Tuning the in-plane stress of MgTe (wurtzite) through the biaxial strain in the (10-10) plane

The aim is to find the biaxial strain in the (10-10) plane that brings the in-plane stress of MgTe (wurtzite) to 0.91 GPa within 0.20 GPa. We calculate this with PBE in GPAW. We compute this quantity only at -3, -1.5, +1.5 and +3 %.

The first run, at -3 %, gives -1.53 GPa.
With the current value too low, we turn to -1.5 %, because more stretching needs more tensile stress. This run yields -0.77 GPa.
Drawing a straight line through the two latest results places the target at about +1.8 %. At the nearest setting, +1.5 %, we find 0.77 GPa.
The run at +1.5 % gives 0.77 GPa and meets the target of 0.91 GPa, after three runs in total.

For reference, the table below gives each run in chronological order.

```
strain (%)  in-plane stress (GPa)
-3                          -1.53
-1.5                        -0.77
1.5                          0.77
```